The lattice parameter a of MoTeSe (P6_3mc) is to be brought to 3.3707 Å, with a tolerance of 0.0050 Å, by varying the pressure. All values are obtained from rev-vdW-DF2 calculations in VASP. Only a limited set of settings is available for the calculations, namely 0, 2, 4 and 8 GPa.

The first run, at 0 GPa, gives 3.4185 Å. The next setting is fixed by the observation that pressure usually shortens the lattice parameters. As the present value is too high, the run is made at 2 GPa. It gives 3.3916 Å. From a linear estimate based on the last two results, the target should be reached near 3.6 GPa. The run is therefore made at 4 GPa, the closest setting available, and 3.3673 Å is obtained. This is within the tolerance, and the search is ended.